Task: among 10 crystals of space group P-62m, locate one whose formation energy lies within 0.030 eV/atom of -0.223 eV/atom. Each candidate gets its own PBEsol calculation in GPAW 26.7.0. Earlier calculations supply the volume per atom of the candidates. They appear in the following table.

```
candidate  volume per atom (Å³)
LiS                      16.461
ZrReSi                   15.752
TiNbGe                   16.085
CoMoGe                   13.173
BaCl2                    28.209
Mo6Si2Ge                 14.600
Zr3Cu4Pb2                17.833
TiVGe                    14.852
ScAuP                    16.908
TiTaGe                   16.005
```

The choice follows a trend from earlier results: in crystals of space group P-62m, the volume per atom and formation energy mostly move in opposite directions, so a larger volume per atom points to a lower formation energy.

1. ZrReSi goes first, with a formation energy of -0.821 eV/atom.
2. Too low. We pick CoMoGe with a smaller volume per atom of 13.173 Å³ and obtain -0.177 eV/atom.
3. Linear estimate: a volume per atom of about 13.357 Å³. Nearest remaining candidate: Mo6Si2Ge (14.600 Å³). Result: -0.204 eV/atom.

That settles it. This crystal is the one sought, found after three runs.